## Finding a crystal with a given formation energy among crystals that contain zinc

We look for a crystal with a formation energy of -0.75 eV/atom, within 0.03 eV/atom, among 12 crystals that contain zinc. Each candidate is calculated separately with PBEsol, using GPAW.

The table below gives the mean nearest-neighbour distance of each candidate, taken from earlier calculations.

```
candidate      structure  mean nearest-neighbour distance (Å)
MgZn7              P-6m2                                2.720
MgZnCd2S4           P3m1                                2.426
Zn7Mo              Fm-3m                                2.708
ZnSi2GeP4            I-4                                2.289
Zn2Be2Te2SeS        P3m1                                2.361
Zn2Cd2Te2SeS        P3m1                                2.492
ZnPbS2            P6_3mc                                2.443
Zn4Ge2SnPbAs8         C2                                2.466
Zn3CdO4            P-43m                                2.004
ZnCdSi2Se6            R3                                2.424
Nb6ZnNi             Pm-3                                2.562
ZnHgSnS4             I-4                                2.372
```

Earlier results for crystals that contain zinc show that those with a larger mean nearest-neighbour distance mostly have a higher formation energy. This trend guides the choice of the next candidate.

The first candidate is Nb6ZnNi, and its formation energy comes out as -0.04 eV/atom. The value is above the target. The next candidate therefore has a smaller mean nearest-neighbour distance: ZnSi2GeP4, at 2.289 Å, gives -0.08 eV/atom. The result lies above the target, so the next choice is Zn3CdO4, with a smaller mean nearest-neighbour distance of 2.004 Å. This gives -1.32 eV/atom. In total the search used three runs. By the results obtained and the rule that steered the choice of candidates, the crystal being sought should have a mean nearest-neighbour distance somewhere between 2.004 Å and 2.289 Å. Since none of the remaining candidates lies in this range, the search ends without finding one. Among the results, Zn3CdO4 came closest with -1.32 eV/atom.